# Finding the biaxial strain in the (001) plane at which Ag3PS4 (Pmn2_1) reaches a set effective hole mass

The aim is to find the biaxial strain in the (001) plane at which Ag3PS4 (Pmn2_1) has an effective hole mass of 1.099 mₑ, to within 0.004 mₑ. The runs use LDA in SIESTA. These calculations start from structures that had already been relaxed with r2SCAN. The settings available for the runs are 0, +1.2, +2.4 and +3.6 %, and no others.

We start at 0 % and get 0.894 mₑ. The value from the first run, made at the extreme setting, is too low. With only one direction left, we take +1.2 % next. The result is 1.092 mₑ. This moved in the right direction, though not far enough. The next run is further on, at +2.4 %, and gives 1.101 mₑ. That result is close enough to the target of 1.099 mₑ, and we stop after three runs.

For reference, here are all the runs from this search, in the order they were carried out:

| strain (%) | hole mass (mₑ) |
|---|---|
| 0 | 0.894 |
| 1.2 | 1.092 |
| 2.4 | 1.101 |